Which of 9 single layers has an effective hole mass of 0.64 mₑ, within 0.01 mₑ? The effective hole mass is calculated one candidate at a time with PBE in PySCF 2.15.1. All structures had first been relaxed using PBEsol. Earlier calculations provide the minimum direct gap for all candidates. They are listed here.

```
candidate      minimum direct gap (eV)
AlGaIn2Te2Se2                     1.26
Pb4TeSeS2                         1.19
W2Se3S                            1.73
Sn2Se3S                           0.95
W3MoTe8                           1.21
Mo2Se3S                           1.62
Sn4TeSeS2                         0.88
AlGaTl2Te2Se2                     0.84
Ge4TeSeS2                         0.95
```

Earlier results for single layers show that those with a larger minimum direct gap mostly have a larger effective hole mass. This guides the choice.

A first calculation on AlGaTl2Te2Se2 gives 0.23 mₑ.

The value is below the target, so we pick a larger minimum direct gap. Mo2Se3S has 1.62 eV and gives 0.64 mₑ.

This is the crystal sought. The search ends after two runs.